We look for the strain along the line at right angles to a shortest lattice vector under uniaxial stress at which MoS2 (single layer) has an electron affinity of 4.21 eV. A deviation of up to 0.01 eV is accepted. Each run is a PBE calculation with GPAW. Runs can be done at -1.6, -0.8, 0, +0.8 and +1.6 % and nowhere else. Any answer has to come from one of these settings.

Starting point: 0 %. This gives 4.30 eV. Too high so far. We do not yet know which way to move, so we test -0.8 %. This gives 4.25 eV.

From a linear estimate, the target lies at about -1.44 %. We pick -1.6 %, the nearest available setting, and get 4.20 eV. That is close enough to 4.21 eV. We stop after three runs.